# Finding the biaxial strain in the (010) plane that gives Ni3PdGe4 (Pm) the wanted density

Problem: at which biaxial strain in the (010) plane does the density of Ni3PdGe4 (Pm) reach 8.72 g/cm³, to within 0.01 g/cm³? We answer this with PBEsol calculations in Quantum ESPRESSO 7.5. Keep in mind that calculations are available only at -2.4, -1.6, -0.8 and 0 %, so the answer has to be one of these settings.

We start at 0 % and obtain 8.62 g/cm³. So far the result is too low. Recall that stretching a crystal usually lowers its density. Following that, we try -0.8 % next and obtain 8.66 g/cm³. Continuing in the same direction to -2.4 %, we find 8.75 g/cm³. From the last two runs, a linear estimate gives roughly -1.87 %. The closest available choice is -1.6 %, where we find 8.71 g/cm³. This is within the tolerance, so the search stops here.